In this example we had 10 crystals that contain silver and wanted to find one with a shear modulus of 34 GPa, within 1 GPa. We calculated the shear modulus with SevenNet-0+D3(BJ) in SevenNet, one candidate at a time.

The formation energy of each candidate was already known from earlier calculations. We listed these values in the table below.

| candidate | structure | formation energy (eV/atom) |
|---|---|---|
| YAgSO | Pmm2 | −1.6731 |
| Mg2GaAgSe4 | I-42m | −0.8137 |
| LiAgAu2I8 | P-1 | −0.5797 |
| KNa4AgSb2 | R-3m | −0.4021 |
| BaMgAg2P2O8 | P-3m1 | −2.2015 |
| In4Cu3AgS8 | C2 | −0.4990 |
| LiAgAu2Cl8 | P-1 | −0.7110 |
| Ba2AgSbO6 | I4/m | −1.8096 |
| In2CuAgS4 | Ama2 | −0.4703 |
| LiAgAu2Br8 | P-1 | −0.6366 |

Among crystals that contain silver, a higher formation energy had mostly gone together with a lower shear modulus in earlier results. This pattern helped us decide which candidate to try.

We began with Mg2GaAgSe4 and obtained a shear modulus of 14 GPa. Since the value was too low, the next candidate needed a lower formation energy. We took Ba2AgSbO6 (−1.8096 eV/atom), which gave 35 GPa. This crystal met the target of 34 GPa within the tolerance, so we stopped.